Candidates among crystals of two elements for a specified density

Question: which of 14 crystals of two elements reaches a density of 6.5 g/cm³, within 0.4 g/cm³? I compute candidates one by one using r2SCAN in VASP 6.6.1. The mean atomic mass is already known for each candidate, as listed below.

| candidate | mean atomic mass (u) |
|---|---|
| In2Sn (antifluorite) | 116 |
| Ni3Pt (Cu3Au type) | 93 |
| La2P (I4/mmm) | 103 |
| ZrSe (WC type) | 85 |
| InGe (zinc blende) | 94 |
| Zn2Al3 (P-3m1) | 42 |
| MgTe (zinc blende) | 76 |
| SiGe (C2/c) | 50 |
| YP6 (Pm-3m) | 39 |
| NiCu2 (Immm) | 62 |
| PtRh (P4/mmm) | 149 |
| Zn3Al5 (P2/m) | 41 |
| Si5C (P3m1) | 25 |
| Ta2Nb (CdI2 type) | 152 |

I rely on a trend from earlier results for crystals of two elements: those whose mean atomic mass is higher mostly have a density that is higher.

The first candidate is YP6, and its density comes out as 2.6 g/cm³. Too low. I pick MgTe, with a higher mean atomic mass of 76 u, and get 3.7 g/cm³. That is too low, so I turn to a crystal with a higher mean atomic mass: InGe, at 94 u. It gives 5.4 g/cm³. The linear estimate from the last two runs is a mean atomic mass near 106 u. The closest remaining candidate is La2P, at 103 u. It gives 6.2 g/cm³. La2P meets the target with 6.2 g/cm³, after four runs.